Finding the share of Hf replaced by Al at which Hf5NbC6 (C2/m) reaches a target volume per atom

For Hf5NbC6 (C2/m), the share of Hf replaced by Al giving a volume per atom of 10.63 Å³ within 0.10 Å³ is located with PBE calculations in VASP 6.6.1. Computations were restricted to 0, 20, 60, 80 and 100 %.

At 20 %, the first run yields 11.96 Å³. This exceeds the target, and a single point does not show which way to move. A run at 60 % gives 11.14 Å³. A straight line through the last two runs reaches the target at about 85 %. The nearest available setting, 80 %, gives 10.63 Å³. With 10.63 Å³ at 80 %, the target of 10.63 Å³ is reached after three runs.